The aim was to find the biaxial strain in the (010) plane that brings the density of BN (Fmm2) to 2.383 g/cm³, within 0.010 g/cm³. The calculations used rev-vdW-DF2 in VASP 6.6.1. The calculations are limited to -3, -1.5, 0, +1.5 and +3 %.

The first run, at +3 %, gave 2.167 g/cm³. So far the result is too low. It is known that stretching a crystal usually lowers its density. The search therefore moves to 0 %. There the value is 2.303 g/cm³. From the last two runs, a linear estimate puts the target at about -1.8 %. The run at the nearest setting, -1.5 %, yielded 2.377 g/cm³. This lies within the tolerance of the target value. No further runs are needed.